### Adjusting share of As replaced by Sb to reach a chosen lattice parameter c in Ga2AsP (Pm)

The question addressed is which share of As replaced by Sb gives Ga2AsP (Pm) a lattice parameter c of 9.7457 Å to within 0.0200 Å. The answer comes from a series of MACE-MPA-0 calculations in MACE 0.3.16. No runs can be made between the listed settings, which are 0, 33.3, 66.7 and 100 %.

The search begins at 100 %, where the calculation gives 10.0897 Å. With the starting setting at the edge of what is available and its result above the target, the search can only proceed in one direction. It moves to 33.3 %, where the calculation returns 9.8556 Å. The linear estimate from the last two runs is about 2 %. Taking the nearest available setting, 0 %, the calculation gives 9.7323 Å. This meets the target within the allowed tolerance, and the search ends with three runs in total.